The aim is to find the strain along [111] under uniaxial stress for which SrGe2PbO6 (Fm-3m) has a mean nearest-neighbour distance of 2.0694 Å, with a tolerance of 0.0004 Å. Each run is a calculation with HSE06 in VASP 6.6.1. Keep in mind that runs exist for -1.5, -0.75, 0, +0.75 and +1.5 % only.

A first calculation at +1.5 % yields 2.0706 Å. The value so far is too high. Since stretching a crystal usually moves its atoms apart, the next run moves to 0 %, which gives 2.0669 Å. From a linear estimate based on the last two runs, the target should lie at about +1.01 %. Running at +0.75 %, the closest available setting, gives 2.0687 Å. The closest result is 2.0687 Å, obtained with +0.75 %. That setting and its neighbour form the pair +0.75 % and +1.5 %, whose results bracket 2.0694 Å without either falling within the tolerance. A straight line between them meets the target at approximately +1.03 %.